The aim is to find which of 10 crystals that contain aluminium has a minimum direct gap of 0.91 eV, within 0.10 eV. The minimum direct gap is calculated for one candidate at a time with r2SCAN+D3(BJ) in GPAW. The crystal structures had been relaxed with PBEsol before these calculations.

For every candidate, the mean atomic mass is known beforehand, as shown below.

| candidate | mean atomic mass (u) |
|---|---|
| Al2GaAs3 (I-4m2) | 58.1 |
| AlInAsP (Pmm2) | 61.9 |
| Al3GaSb2As2 (P-4m2) | 68.0 |
| Al2SbP (R3m) | 51.7 |
| Al3SbAs2 (I-4m2) | 58.8 |
| Al2Ga2Sb3As (Fmm2) | 79.2 |
| Al3GaAs2P2 (P-4m2) | 45.3 |
| AlGa7As5P3 (Cm) | 61.4 |
| AlGa3O6 (Cm) | 33.2 |
| AlNO4 (I-4) | 17.5 |

Earlier results for crystals that contain aluminium show that those with a higher mean atomic mass mostly have a smaller minimum direct gap. This was used to guide the choice of the next candidate.

AlGa7As5P3 is calculated first, with a result of 1.47 eV. The result is above the target, so we choose a crystal with a higher mean atomic mass, namely AlInAsP (61.9 u). It gives 1.60 eV. AlInAsP moves the result away from the target instead of closer, so other factors besides the mean atomic mass matter. The search goes on. Since the value is too high, the next candidate is Al3GaSb2As2, with a higher mean atomic mass of 68.0 u. Its result is 1.26 eV. A straight line through the last two results suggests a mean atomic mass near 74.3 u. Of those remaining, Al2Ga2Sb3As (79.2 u) is closest, and it gives 0.94 eV. Al2Ga2Sb3As meets the target with 0.94 eV, after four runs.